The pressure is sought at which GeSnO4 (Cmmm) has a volume per atom of 10.447 Å³ (tolerance 0.020 Å³). Runs are done with PBEsol in GPAW. The available settings are limited to 0, 2.5, 5 and 7.5 GPa, and no runs are possible in between.

The initial calculation is made at 0 GPa and returns 10.777 Å³. The result so far is too high, and pressure lowers the volume per atom. On that basis the search continues with 2.5 GPa, which returns 10.655 Å³. The last two runs, joined by a straight line, point to roughly 6.8 GPa. Run at 7.5 GPa: 10.434 Å³. This agrees with the target within tolerance, which ends the search.